## Adjusting biaxial strain in the (001) plane to reach a target volume per atom for W2MoSi6 (C222)

To identify the biaxial strain in the (001) plane giving a volume per atom of 13.188 Å³ (tolerance 0.020 Å³) for W2MoSi6 (C222), we performed PBEsol calculations in the unnamed code at several settings. Runs are available at -1, -0.5, 0, +0.5 and +1 % and at no other settings.

Starting at 0 %, we obtain 13.278 Å³. The current value is too high. As stretching a crystal usually gives it more volume, the appropriate next setting is −0.5 %, and this yields 13.188 Å³. With the target of 13.188 Å³ now matched within the tolerance, the search ends after two runs.